I search 8 crystals of space group Cm that contain sulfur for a band gap of 1.345 eV ± 0.010 eV, calculating one candidate after another with PBE+D3(BJ) in GPAW 26.7.0. The crystal structures were relaxed beforehand with PBEsol.

Known values of the mean atomic mass for the candidates:

```
candidate,mean atomic mass (u)
Zn6TeSe3S2,68.41
Zn3Cd3SeS5,64.39
Zn10TeSe8S,72.26
MgZnCd2S4,55.34
AlGaS3,38.58
MgCd2HgS4,72.24
AlGaIn2S6,51.87
Hg2SeS,128.05
```

Within crystals of space group Cm that contain sulfur, earlier results link a higher mean atomic mass to a smaller band gap in most cases. I let this steer the search.

First, Zn10TeSe8S: 1.020 eV. The result is below the target. Next is MgZnCd2S4, whose mean atomic mass is lower at 55.34 u. It gives 1.720 eV. A straight line through the last two results puts the target at a mean atomic mass of about 64.40 u. Of those left, Zn3Cd3SeS5 comes nearest (64.39 u), and it gives 1.337 eV. This crystal fits the requirement. Search complete.